Selection from cerium-doped crystals by substitution energy

Among 10 cerium-doped crystals, one with a substitution energy of 2.657 eV, within 0.200 eV, was sought. Each candidate was calculated in turn with PBEsol in the unnamed plane-wave code. For each candidate the change in volume per atom was known from earlier calculations, as listed in the following table.

| candidate | crystal structure | defect | change in volume (%) |
|---|---|---|---|
| CaB3C3 | R3m | Ce-doped, cell of 28 atoms | -0.6 |
| YRu2Si2 | I4/mmm | Ce-doped, cell of 25 atoms | 0.3 |
| Si3Ge3N8 | Pm | Ce-doped, cell of 28 atoms | 6.9 |
| Si3N4 | I-43d | Ce-doped, cell of 56 atoms | 3.0 |
| LaMnSi2 | Cmcm | Ce-doped, −1% biaxial strain in the (010) plane, cell of 32 atoms | -0.6 |
| Sn3N4 | P31c | Ce-doped, cell of 28 atoms | 1.9 |
| In2O3 | Ia-3 | Ce-doped, cell of 40 atoms | 2.2 |
| AlGaO3 | R32 | Ce-doped, cell of 40 atoms | 4.5 |
| LaAuPb | P6_3mc | Ce-doped, cell of 24 atoms | -0.5 |
| Si2GeN4 | Pm | Ce-doped, cell of 42 atoms | 3.9 |

Previous results for cerium-doped crystals indicated that the substitution energy mostly rose with the change in volume per atom, those with a larger change in volume per atom having a higher substitution energy. The search followed this.

For Ce-doped AlGaO3, the first candidate, the substitution energy came out as 1.915 eV. This was too low, so a crystal with a larger change in volume per atom came next: Ce-doped Si3Ge3N8, whose change in volume per atom was 6.9 %. It gave 2.534 eV. This one fell within the tolerance and was taken as the result of the search for 2.657 eV.